## Which of the films that contain carbon has the wanted work function

I looked for a work function of 4.11 eV, within 0.07 eV, among 13 films that contain carbon. Each candidate was calculated in turn, using PBEsol in VASP 6.6.1. Earlier calculations give the mean nearest-neighbour distance for each candidate:

```
candidate      crystal structure    film  mean nearest-neighbour distance (Å)
NbVC2(11-20)               P-6m2   6.1 Å                               1.9192
Y2MgC2(11-20)              P-6m2   3.7 Å                               2.3614
LiC6(10-10)               P6/mmm   3.7 Å                               1.4663
Si3C(11-20)                 P3m1   8.5 Å                               1.9846
ZrHf2CN2(110)               I4mm   9.1 Å                               2.1840
Ta2C(10-10)            CdI2 type   5.4 Å                               2.1119
Ti4CN3(11-20)               R-3m   6.0 Å                               2.0023
Zr2SnC(11-20)           P6_3/mmc   8.4 Å                               2.4097
Ti3WC4(11-20)               R-3m   7.6 Å                               2.0631
SiC(100)                    Ama2   4.3 Å                               1.7383
Ta2NbC3(001)              I4/mmm  20.0 Å                               2.1812
HfTiCN(11-20)                R3m   9.4 Å                               2.0879
WSiC2(11-20)              P6_3mc   7.7 Å                               1.8932
```

Earlier results for films that contain carbon show that those with a larger mean nearest-neighbour distance mostly have a smaller work function. I used that to pick the next candidate.

First up was Ta2C(10-10). The result was 3.77 eV.

The result was below the target. So I went to a smaller mean nearest-neighbour distance and chose Si3C(11-20) (1.9846 Å). That gave 4.79 eV.

A straight line through the two latest results hits the target at a mean nearest-neighbour distance of about 2.0695 Å. The best match left is Ti3WC4(11-20), at 2.0631 Å, and it gave 4.09 eV.

The answer is Ti3WC4(11-20), with 4.09 eV. I needed three runs in total.